Runs with PET-MAD-S 1.6 in UPET search for the share of Ga replaced by Sc that brings the lattice parameter a of GaAlN2 (R3m) to 3.14 Å, within 0.01 Å. Runs are possible only at 0, 33.3, 66.7 and 100 %.

At 100 %, the first result is 3.25 Å. Already at an end of the range, the first run gave a value that is too high. That leaves settings on one side only. Next is 66.7 %, which gives 3.22 Å. Right direction, too short a step. Moving on to 33.3 % gives 3.18 Å. That step moved toward the target, not far enough. A run at 0 % yields 3.14 Å. This lies within the tolerance. Done in four runs.